The task is to find, among 9 crystals of space group P1 that contain sulfur, one whose transverse speed of sound is 2.169 km/s within 0.060 km/s. Calculations use MACE-MPA-0 in MACE 0.3.16, one crystal at a time. The table lists the mean nearest-neighbour distance of every candidate, taken from earlier calculations.

| candidate | mean nearest-neighbour distance (Å) |
|---|---|
| La8Se7SO4 | 2.6490 |
| Mg4Se3S5 | 2.3518 |
| BPS3O | 1.7299 |
| La8Se3S5O4 | 2.6156 |
| Zn12Te10SeS | 2.5794 |
| HfSnSe2S2 | 2.6114 |
| Cu4SiGeS6 | 2.2185 |
| Hf2Sn2SeS7 | 2.5647 |
| Si3GeC2S2O2 | 1.8076 |

Earlier results show a pattern for crystals of space group P1 that contain sulfur. Those with a larger mean nearest-neighbour distance mostly have a lower transverse speed of sound, which guides the next pick.

1. The first candidate is Cu4SiGeS6. Its transverse speed of sound comes out at 2.677 km/s.
2. Above the target. A larger mean nearest-neighbour distance is tried with Hf2Sn2SeS7 (2.5647 Å), which gives 2.140 km/s.

The match to 2.169 km/s identifies this crystal as the one sought. Two runs were made in all.